Adjustment of thickness of a film with (001) faces to reach the required ionisation energy of Na3SbS4 (I-43m)

At which thickness of a film with (001) faces does the ionisation energy of Na3SbS4 (I-43m) come to 6.70 eV, within 0.01 eV? r2SCAN calculations in VASP were used to find out. Runs were restricted to 7.1, 10.7, 14.2 and 17.8 Å.

The starting point was 10.7 Å. The result was 6.53 eV.

This was too low. With only one run, the direction was not yet known, so a second run was made at 7.1 Å. It gave 6.70 eV.

This was within the tolerance, and the search ended after two runs.